For Pd4Mo (I4/m), the biaxial strain in the (001) plane giving a volume per atom of 15.598 Å³, to within 0.020 Å³, was sought through a series of calculations with MACE-MPA-0 in MACE 0.3.16. The available settings were limited to 0, +1, +2 and +3 %, and no runs were made at other values.

The search began at 0 %, where the calculation gave 15.287 Å³. It was known that stretching a crystal usually gives it more volume. As the value was too low, +1 % was chosen next, and it gave 15.395 Å³.

The straight line through the two most recent results crossed the target near +2.9 %. At +3 %, the nearest available setting, the result was 15.594 Å³. This was within the tolerance, and the search ended.